The workflow varies the biaxial strain in the (0001) plane for La2TiPbO6 (R-3). It stops when the calculated density is within 0.010 g/cm³ of 6.803 g/cm³. All runs use MACE-MPA-0+D3(BJ) in MACE. The available settings are limited to 0, +1.2, +2.4 and +3.6 %.

The search starts at +1.2 %. The result is 6.909 g/cm³. The value so far is too high. Since stretching a crystal usually lowers its density, the next setting is taken from the side this points to. That setting is +2.4 %. It gives 6.809 g/cm³. The target of 6.803 g/cm³ is reached within the tolerance. The search stops after two runs.